## Pressure as a control on the mean nearest-neighbour distance of Ti2VCu3 (P3m1)

Which pressure gives Ti2VCu3 (P3m1) a mean nearest-neighbour distance of 2.5308 Å, within 0.0020 Å, is the question here, and calculations with LDA in the unnamed code settle it. Runs are available at 0, 2, 4, 6 and 8 GPa and at no other settings.

We begin at 0 GPa and obtain 2.5524 Å. The search now has a value that is too high. Because pressure usually brings the atoms closer together, it turns to 2 GPa, and this run produces 2.5411 Å. Drawing a straight line through the two latest results puts the target near 3.8 GPa. At 4 GPa, the closest setting on offer, the result is 2.5306 Å. This is within the tolerance of the target value, so the search ends.